Find the pressure for which the maximum zone-centre phonon frequency without LO shift of InCuSe2 (I-42d) equals 208.40 cm⁻¹, within 0.70 cm⁻¹. The calculations use SevenNet-l3i5 and run in SevenNet. The allowed settings are 0, 0.5, 1 and 2 GPa. We cannot run a calculation at any other setting.

The first run is at 0 GPa. It gives 202.87 cm⁻¹. Since the first run sits at the end of the range and gives a value that is too low, only one direction is open. We try 0.5 GPa. This gives 206.32 cm⁻¹. By a linear estimate, the target is reached at about 0.80 GPa. We take 1 GPa, the nearest setting. The run gives 209.68 cm⁻¹. The answer is that no available setting works. The target 208.40 cm⁻¹ lies between the results of the neighbours 0.5 GPa and 1 GPa, and both are outside the tolerance. The closest is 1 GPa, giving 209.68 cm⁻¹. A straight line through the two results reaches the target near 0.81 GPa.